## Search over biaxial strain in the (001) plane for a target band gap in Si3GeO8 (C2/m)

We want to know the biaxial strain in the (001) plane at which Si3GeO8 (C2/m) has a band gap of 3.671 eV, to within 0.010 eV. The runs below were done with PBEsol in VASP 6.6.1. Calculations are available only at the following settings: -0.5, 0, +0.5 and +1 %.

The search begins with a run at 0 %. The result is 3.849 eV.

That is too high, and one run alone does not show which way to go, so a second run is made at -0.5 %. It gives 3.948 eV.

A straight line through the last two runs reaches the target at about +0.90 %. The nearest setting available is +1 %, which gives 3.666 eV.

That is close enough to the target of 3.671 eV, and the search ends after three runs.